Among 12 crystals of space group Cmcm, we look for a volume per atom of 18.76 Å³ within 0.50 Å³, calculating one candidate after another with PBE in the unnamed plane-wave code.

For every candidate, the mean atomic mass is known beforehand and given below.

| candidate | mean atomic mass (u) |
|---|---|
| Ag2SiO3 | 48.64 |
| HfSi2 | 78.22 |
| ZnGe2O5 | 36.33 |
| SrLa2O4 | 61.35 |
| InPbI3 | 140.54 |
| Li2In | 42.90 |
| Au2S | 142.00 |
| ZrCu | 77.39 |
| Cu2Se | 68.69 |
| Cu2Te | 84.90 |
| Cu2O | 47.70 |
| Cu2S | 53.05 |

Among crystals of space group Cmcm, a higher mean atomic mass has mostly gone with a larger volume per atom in earlier results, and the search uses this as a guide.

We begin with ZnGe2O5, which gives 11.16 Å³.

The value is short of the target, so we pick Cu2Se, whose mean atomic mass is higher at 68.69 u. The calculation gives 18.52 Å³.

The result is close enough to 18.76 Å³, and this crystal completes the search.